The aim was to find the pressure at which the density of Sc2Ge3Te3Se3 (C2/m) reached 5.44 g/cm³, within 0.01 g/cm³. This was determined by calculations with PBE in the unnamed plane-wave code. Runs were possible only at the following settings: 0, 0.5, 1 and 1.5 GPa.

The first run, at 0 GPa, gave 5.33 g/cm³. The current value was too low, and because pressure raises the density, the search turned to the side this implied. At 0.5 GPa the result was 5.39 g/cm³.

Drawing a straight line through the two most recent results gave an estimate of about 0.92 GPa. At 1 GPa, the nearest setting available, the value was 5.44 g/cm³. This met the target of 5.44 g/cm³ within the tolerance, and no further runs were made.